Question: which of 11 crystals that contain cobalt has a Debye temperature of 428.38 K, within 9.00 K? The Debye temperature is calculated for one candidate at a time with SevenNet-0 in SevenNet.

Known values of the mean nearest-neighbour distance, from earlier calculations, are as follows.

| candidate | structure | mean nearest-neighbour distance (Å) |
|---|---|---|
| TiTaCo9W | P4mm | 2.526 |
| BeFeCoSi | F-43m | 2.329 |
| Ti2Al5CoCuIr | Pm | 2.533 |
| Al2CoRu | P4/mmm | 2.526 |
| Co2SiGe | P2_1 | 2.341 |
| Al2CoRh | Heusler | 2.547 |
| AlCo | CsCl type | 2.473 |
| In6Co2CuAu3 | P2/m | 2.743 |
| CoSnBi2O6 | R3 | 2.126 |
| MnCo2Sn3 | Imma | 2.626 |
| CoCu2Mo | Amm2 | 2.550 |

For crystals that contain cobalt, earlier results link a larger mean nearest-neighbour distance to a lower Debye temperature in most cases. The choice of candidates follows that trend. First up is In6Co2CuAu3, at 162.68 K. With the result too low, the search moves to BeFeCoSi, whose mean nearest-neighbour distance is 2.329 Å, a smaller value. It yields 479.13 K. On a linear estimate, the target corresponds to a mean nearest-neighbour distance of about 2.395 Å. Running Co2SiGe, the closest remaining candidate at 2.341 Å, gives 430.60 K. That matches the target of 428.38 K, and the search ends after three runs.